**A target elastic constant C44 among crystals that contain tungsten**

Suppose we want a crystal with an elastic constant C44 of 89.3 GPa, give or take 5.0 GPa, among 8 crystals that contain tungsten. We calculate the elastic constant C44 of the candidates one by one with PET-OMat-S, using UPET 0.3.1. The following table gives, for each candidate, the formation energy found in earlier calculations.

```
candidate         formation energy (eV/atom)
TaRu6W (P4/mmm)                       -0.105
NbV2W (Heusler)                        0.001
WN (WC type)                          -0.209
CoNiPdWSi8 (R3m)                      -0.203
NbWMo2 (Heusler)                      -0.093
WSiN2 (P3m1)                          -0.602
TaNbW (P3m1)                           0.306
Cr2WN3 (P-6m2)                        -0.453
```

Earlier results for crystals that contain tungsten show that those with a higher formation energy mostly have a lower elastic constant C44. We used this to guide our choice of candidates.

First we calculate TaRu6W, which gives 179.9 GPa.

Since we are above the target, we look for a higher formation energy. For TaNbW it is 0.306 eV/atom, and the result is 6.4 GPa.

That lies below the target, so we move to NbWMo2, which has a lower formation energy of -0.093 eV/atom. The calculation gives 87.0 GPa.

This is the crystal we were looking for, so the search ends here after three runs.